### Finding the right share of Ga replaced by Al for a target maximum zone-centre vibration frequency in Ga3In3As4P2 (C222)

For Ga3In3As4P2 (C222), I searched for the share of Ga replaced by Al that sets its maximum zone-centre vibration frequency to 378.9 cm⁻¹, within 1.0 cm⁻¹, using MACE-MPA-0 in MACE 0.3.16. Only the following settings could be computed: 0, 33.3, 66.7 and 100 %.

I started at 100 % and got 381.7 cm⁻¹. At the edge of the available range, the first setting gives a value above the target. The search is thus restricted to one side. Setting 66.7 % is tried next and yields 376.9 cm⁻¹. The search finishes without a match. The target of 378.9 cm⁻¹ falls between the results for the neighbouring settings 66.7 % and 100 %, yet both miss it by more than the tolerance. I would pick 66.7 %, at 376.9 cm⁻¹, as the closest, and a straight line between the two results crosses the target at roughly 81 %.